**Finding the strain along [0001] under uniaxial stress that gives InN (wurtzite) a chosen minimum direct gap**

Runs with mBJ in VASP are used to find the strain along [0001] under uniaxial stress that brings the minimum direct gap of InN (wurtzite) to 0.818 eV, within 0.006 eV. The structures were relaxed beforehand with PBEsol. Calculations are available only at 0, +0.8, +1.6 and +2.4 %.

Starting at 0 %, the value is 0.857 eV.

At the first setting, which lies at one end of those available, the value is too high. It follows that the next candidate is +0.8 %. This run gives 0.820 eV.

This is within the tolerance, so the search ends after two runs.